Screening crystals that contain titanium for a given band gap

Among 11 crystals that contain titanium, we look for one whose band gap is 2.54 eV, to within 0.10 eV. Each candidate is calculated separately with PBEsol, using ABINIT. The crystal structures used here had been relaxed beforehand with PBE. Below, the candidates are listed with their mean atomic mass, which we know beforehand.

```
candidate,mean atomic mass (u)
TiFeSn (half-Heusler),74
TiSnPb2O6 (I4/m),68
BaSrTi2O6 (Fm-3m),42
ZrTiPb2O6 (P4/mmm),65
Sr2ZrTiO6 (P4/mmm),41
TiGe (NiAs type),60
HfTi2Ni3Sn3 (Imm2),90
Ba3ZrTi2O9 (Cmmm),50
TiSi2O6 (C2),22
TiO2 (Pbcn),27
ZrTiO4 (P-4m2),34
```

To choose among the candidates, we use a trend seen in earlier results for crystals that contain titanium: those with a higher mean atomic mass mostly show a smaller band gap. The calculation for ZrTiPb2O6 comes first and gives 1.69 eV. Since the value is too low, the next candidate should have a lower mean atomic mass. We take Ba3ZrTi2O9, with 50 u, which gives 1.95 eV. The result is below the target. We therefore choose a candidate with a lower mean atomic mass, namely Sr2ZrTiO6 at 41 u, and obtain 2.28 eV. A linear estimate gives a mean atomic mass of about 34 u. Among the remaining candidates, ZrTiO4 comes closest at 34 u. It gives 2.35 eV. We are below the target, and a crystal with a lower mean atomic mass comes next: TiO2, at 27 u. Its result is 2.56 eV. This crystal is the one we were looking for, so the search ends here.